The task is to find, among 12 crystals that contain zinc, one whose longitudinal speed of sound is 5.644 km/s within 0.080 km/s. Calculations use PET-OMAD-S in UPET 0.3.1, one crystal at a time. The table gives the known mean atomic mass for every candidate.

```
candidate       structure  mean atomic mass (u)
ZnSnP2              I-42d                    62
Zn3TeS2            Cmc2_1                    65
ZnGa2Te4              I-4                   102
Zn3HgTe4             P3m1                   113
ZnSe          zinc blende                    72
Li4Zn4AsP3          P-43m                    38
MgZnSe2            P4/mmm                    62
Zn4Te2SeS            P3m1                    78
Zn2Cd2TeSeS2      P-42_1m                    78
ZnWS4                P2/c                    63
HgZnTe2              P3m1                   130
Zn3PbTeSe2S            Pm                    90
```

Earlier results show a pattern for crystals that contain zinc. Those with a higher mean atomic mass mostly have a lower longitudinal speed of sound, which guides the next pick. Zn4Te2SeS is run first and yields 4.090 km/s. The result falls short, so the search moves to a lower mean atomic mass: Li4Zn4AsP3 (38 u) yields 5.697 km/s. This is the crystal that was sought, and the search ends.